At which biaxial strain in the (001) plane does the density of PtSn2Se3S3 (Cm) reach 6.018 g/cm³, within 0.005 g/cm³? This was determined with r2SCAN+rVV10 calculations in the unnamed code. Runs are restricted to 0, +0.8, +1.6 and +2.4 %.

The search begins at 0 %, where the result is 6.087 g/cm³. Because stretching a crystal usually lowers its density, a result that is too high points to +1.6 % as the next setting. That run gives 6.021 g/cm³. That is close enough to 6.018 g/cm³, and the search concludes after two runs.